The aim was to find, among 14 crystals of space group P6_3mc that contain tellurium, a crystal with a volume per atom of 25.2 Å³ within 0.6 Å³. Calculations used PBE in VASP, one candidate after another.

The table gives the mean atomic mass, known beforehand for all candidates.

| candidate | mean atomic mass (u) |
|---|---|
| ScInTeSe | 92 |
| MgZn2Te3 | 90 |
| Cd3Te2Se | 112 |
| ZnBe2Te3 | 78 |
| Cd3TeSe2 | 104 |
| Mg2CdTe3 | 91 |
| Te | 128 |
| Be3Te2Se | 60 |
| HgTe | 164 |
| Zn2BeTe3 | 87 |
| TaCuTe2 | 125 |
| Mg2ZnTe3 | 83 |
| Zn2CdTe3 | 104 |
| CdHg2Te3 | 149 |

Earlier results for crystals of space group P6_3mc that contain tellurium show that those with a higher mean atomic mass mostly have a larger volume per atom. We used this to guide the choice.

The first calculation, for Cd3TeSe2, gives 32.0 Å³.

To lower the result, we chose ZnBe2Te3, whose mean atomic mass is lower (78 u). This gives 24.9 Å³.

This is the crystal that was sought.